For WO3 (P6/mmm), the aim is a change in volume per atom of −5.51 % within 0.30 %. The pressure is varied, and each setting is calculated with SevenNet-0 in SevenNet 0.13.0. The calculations are restricted to the following settings: 5, 10, 15 and 20 GPa.

A first calculation at 20 GPa gives a value of −9.69 %. With the first run at the extreme setting and its value too low, there is no room to move outward. The search proceeds with 15 GPa and obtains −7.67 %. Based on a linear estimate through the last two runs, the target should lie at about 9.7 GPa. At 10 GPa, the nearest available setting, the result is −5.42 %. Since this matches the target of −5.51 % within the tolerance, no further runs are needed.